For SnPb3S4 (Cmmm), the share of S replaced by Se was sought at which the lattice parameter c equals 4.215 Å, within 0.007 Å. The answer was obtained from PBE calculations in GPAW 26.7.0. Runs can only be carried out at the following settings: 0, 12.5, 50, 87.5 and 100 %.

The search was started at 50 %, where 4.295 Å was obtained. Too high a value was obtained, and one run does not show which way to go. A second run at 12.5 % gave 4.236 Å. The direction was right but the step too short, so the search went on to 0 %, which gave 4.216 Å. This agrees with the target of 4.215 Å within the tolerance. In total, three runs were made.